We are looking among 9 crystals that contain silicon for one with a band gap of 0.98 eV, give or take 0.20 eV. Candidates are calculated one by one with G0W0@PBE in VASP. The geometries were taken as relaxed with r2SCAN, a different method from the one used for these results.

We already have the mean atomic mass for all candidates, as shown in the table.

| candidate | mean atomic mass (u) |
|---|---|
| SiO2 (Cc) | 20 |
| HfTi2SiO8 (Pm) | 36 |
| HfSi2SnO8 (Immm) | 40 |
| Si2GeC (I-42d) | 35 |
| Si2Ge (Imm2) | 43 |
| Si3SnO8 (C2/m) | 28 |
| SiC3 (P-4m2) | 16 |
| Ca3SiS (P3m1) | 36 |
| SiSn (wurtzite) | 73 |

Among crystals that contain silicon, those with a higher mean atomic mass mostly have a smaller band gap, judging by earlier results. That shapes which candidate we try.

For the first candidate, HfTi2SiO8, the band gap is 3.52 eV.

Since the value is too high, we try Si2Ge, which has a higher mean atomic mass of 43 u. Result: 1.01 eV.

This crystal fits the requirement, which wraps up the search after two runs.